The band gap of Sn4Se3S5 (P3m1) as a function of biaxial strain in the (0001) plane

Calculations with PBE+D3(BJ) in VASP are used to find the biaxial strain in the (0001) plane at which the band gap of Sn4Se3S5 (P3m1) comes to 0.404 eV, to within 0.010 eV. Calculations are available only at 0, +1, +2 and +3 %.

The search begins at 0 %, where the result is 0.263 eV. A value that is too low at the very edge of the range leaves only one direction open. Accordingly, +1 % is tried next, with a result of 0.336 eV.

The last two results, joined by a straight line, point to about +1.9 %. The nearest available setting is used, at +2 %, and gives 0.406 eV. The result meets the target of 0.404 eV within the tolerance, so the search stops after three runs.